The question here is at which number of layers the density of states near the Fermi level of CrTe2 (P-3m1) reaches 0.616 states/eV per atom, within 0.004 states/eV per atom, and we answer it with rev-vdW-DF2 calculations in VASP. The calculations can only be carried out at 1, 2, 3 and 4 layers, so the answer has to come from among these settings.

The search begins at 3 layers, where the value is 0.553 states/eV per atom. That is below the target. To see which way the value moves, we also ran at 1 layer and obtained 0.636 states/eV per atom. Because the runs at 1 layer and 3 layers lie on either side of the target, we run at 2 layers next and obtain 0.615 states/eV per atom. That is close enough to the target of 0.616 states/eV per atom, and no further runs are needed.